# Search for a target minimum direct gap among crystals of space group Cm

The aim is to identify, among 9 crystals of space group Cm, a crystal whose minimum direct gap is 0.7 eV to within 0.1 eV. Candidates are calculated one after another with LDA using SIESTA. Before the present calculations, each structure was relaxed with r2SCAN.

For every candidate, the mean atomic mass is available in advance, as shown here.

```
candidate   mean atomic mass (u)
Sc3AlGa2N6                  32.1
Al3InS6                     38.8
AlGaIn2O6                   42.2
ScAlO3                      24.0
GaInH6N2F6                  20.8
Zn2SeS                      60.4
B6PN5                       13.8
Mg2CdGeO4                   37.2
Ge8Te5Se3                   91.0
```

In earlier results for crystals of space group Cm, the minimum direct gap was mostly smaller when the mean atomic mass was higher. This tendency is used to select among the candidates. The first candidate is Sc3AlGa2N6, with a minimum direct gap of 2.2 eV. As the result exceeds the target, the next candidate should have a higher mean atomic mass. Zn2SeS, with 60.4 u, yields 1.7 eV. The value is above the target. Next comes a crystal with a higher mean atomic mass: Ge8Te5Se3, at 91.0 u. Its result is 0.5 eV. The search ended without a match. Taken together, the results so far and the search rule place the wanted crystal at a mean atomic mass between 60.4 u and 91.0 u, but none of the untried candidates falls in that range. The closest result was that of Ge8Te5Se3, at 0.5 eV.